The aim is to find the biaxial strain in the (110) plane that brings the minimum direct gap of GaIn3Te4 (I422) to 0.28 eV, within 0.02 eV. We answer this with r2SCAN in VASP 6.6.1. The available settings are limited to -3, -1.5, 0, +1.5 and +3 %.

Our starting point is +3 %, with a result of 0.60 eV. The result at the extreme setting exceeds the target, which leaves settings on a single side. Of these, 0 % is the next to run, and it returns 0.39 eV. A linear estimate from the last two runs places the target near -1.6 %. We run the closest available setting, -1.5 %, and obtain 0.29 eV. The result meets the target of 0.28 eV within the tolerance, so the search stops after three runs.

The following table collects every run from this section, in the order of execution.

| strain (%) | minimum direct gap (eV) |
|---|---|
| 3 | 0.60 |
| 0 | 0.39 |
| -1.5 | 0.29 |